The target is a density of 2.344 g/cm³, within 0.400 g/cm³. The candidates are 13 crystals of space group R-3m. They are calculated one after the other with LDA in VASP 6.6.1. The table lists the mean atomic mass of each candidate, which is already known:

```
candidate  mean atomic mass (u)
Bi                        209.0
SnO2                       50.2
PdPt                      150.8
CdPbS2                     95.9
Pb2TeSe                   155.2
CaIrN2                     65.1
CdAg                      110.1
CuO                        39.8
SnPbSe2                   121.0
W2B5                       60.2
CaC2                       21.4
KNaCl2                     33.2
Ti7Mo                      53.9
```

Among crystals of space group R-3m, those with a higher mean atomic mass mostly have a higher density. We use this trend to choose the next candidate.

We start with CaIrN2, which gives 9.718 g/cm³.

Too high. Next comes CaC2, whose mean atomic mass is lower at 21.4 u. Its result is 2.238 g/cm³.

Its result meets the target of 2.344 g/cm³. This crystal is the answer.